This section finds the biaxial strain in the (0001) plane that gives Ga3In2Sb5 (R3m) a strain normal to the plane of 0.7 %, within 0.1 %. All runs used SevenNet-l3i5 as implemented in SevenNet. Only -2, -1, +1 and +2 % are available as settings for the runs.

A first calculation at +1 % yields -0.7 %.

It is known that a crystal that is stretched in a plane usually gets thinner across it. The result so far was too low, so the next setting was -1 %. This gave 0.7 %.

The result is close enough to 0.7 %, so no further runs were needed.